This brief seeks the biaxial strain in the (001) plane that brings the strain normal to the plane of NbFePb2O6 (P4/mmm) to -2.4 % within 0.2 %, using CHGNet 0.3.0 in the chgnet package. No settings other than -2.4, -1.2, +1.2 and +2.4 % are available for calculation.

The first run, at -1.2 %, gives 1.0 %.
Current value: too high. As a crystal that is stretched in a plane usually gets thinner across it, the search turns to +2.4 %, which returns -2.4 %.
That is close enough to -2.4 %, and the search finishes here.